Using VASP with r2SCAN, we calculate the density of 11 crystals with the rock-salt structure one at a time until one comes within 0.2 g/cm³ of 7.1 g/cm³.

Below we list the mean atomic mass, which is already available for all candidates.

```
candidate  mean atomic mass (u)
ErS                         100
LaS                          85
GdAs                        116
LaO                          77
TbN                          86
PbO                         112
ScS                          39
LaSe                        109
CuSe                         71
ZnS                          49
PdBi                        158
```

Looking at earlier results for crystals with the rock-salt structure, a higher mean atomic mass usually comes with a higher density. The search makes use of this.

We begin with PbO, whose density comes out as 10.4 g/cm³.

With the result above the target, we try CuSe, whose mean atomic mass of 71 u is lower. Its result is 7.1 g/cm³.

It therefore matches the target of 7.1 g/cm³, and the search is complete.